I want to find the strain along [0001] under uniaxial stress at which Al3InC3 (P-6m2) has a transverse strain of 0.059 %, to within 0.010 %. The runs use PET-MAD-S 1.6 in UPET. The calculations can be set up at -1, -0.5, +0.5 and +1 %, and at no other settings.

The run at -1 % comes out at 0.138 %. The value so far is too high. Since a crystal that is stretched in one direction usually shrinks across it, the next run moves to -0.5 %, which gives 0.065 %. With this result inside the tolerance, the search is complete after two runs.